The question addressed is at which strain along [1-100] under uniaxial stress the volume per atom of SnSeS (R3m) comes to 24.565 Å³, within 0.020 Å³. It is answered with PBEsol calculations in VASP. Calculations can be carried out at -1.6, -0.8, 0, +0.8 and +1.6 % and at no other settings.

A first run is made at 0 % and gives 24.783 Å³.

Because stretching a crystal usually gives it more volume, and the value so far is too high, the search was moved to -1.6 %. A value of 24.578 Å³ was found.

With this, 24.565 Å³ is reached within the tolerance, and no further setting is tried.